# Tuning the density of GaInSe2 (P-3m1) by varying the biaxial strain in the (0001) plane

The task is to find the biaxial strain in the (0001) plane that gives GaInSe2 (P-3m1) a density of 5.31 g/cm³ within 0.02 g/cm³. Each run is a PBE+D3(BJ) calculation in VASP. Runs are restricted to the following settings: -2.4, -1.2, 0, +1.2 and +2.4 %.

A first calculation at 0 % returns 5.28 g/cm³. So far the value is too low. The next setting follows from the fact that stretching a crystal usually lowers its density, which points to -1.2 %. Its result is 5.37 g/cm³. No available setting hits 5.31 g/cm³ within the tolerance. The target falls between -1.2 % and 0 %, and of these 0 % comes closest with 5.28 g/cm³. Linear interpolation between them puts the target at roughly -0.4 %.